Sr2TiNbO6 (P4/mmm): setting the density by biaxial strain in the (001) plane

We look for the biaxial strain in the (001) plane that gives Sr2TiNbO6 (P4/mmm) a density of 5.14 g/cm³, to within 0.02 g/cm³. Each run is a PET-OMat-S calculation in UPET 0.3.1. For this search, the available settings are -1.5, 0, +1.5 and +3 %. Values in between cannot be calculated.

First try: 0 %. This gives 5.25 g/cm³.

We know that stretching a crystal usually lowers its density. The current value is too high. This points to +3 % as the next setting. The result is 5.03 g/cm³.

By a straight line through the last two points, the target lies at about +1.5 %. The run at +1.5 %, the nearest setting, gives 5.14 g/cm³.

This is within the tolerance. The search ends.